The aim is to find the share of Si replaced by Ge at which Pd2Si (P-62m) has a lattice parameter a of 6.67 Å (tolerance 0.01 Å). Calculations were run with MACE-MPA-0 in MACE. The available settings are limited to 0, 33.3, 66.7 and 100 %.

The first run, at 100 %, gives 6.73 Å. The first run used a setting at one end of the available range, and its value was too high. Only settings on one side therefore remain, and the next is 33.3 %, which gives 6.60 Å. On a straight-line estimate the target falls at about 69 %, so the next run is at the nearest setting, 66.7 %. It gives 6.67 Å. That lies close enough to 6.67 Å, and the search stops after three runs.

The table below lists every run described above, in the order in which they were carried out.

| share replaced (%) | a (Å) |
|---|---|
| 100 | 6.73 |
| 33.3 | 6.60 |
| 66.7 | 6.67 |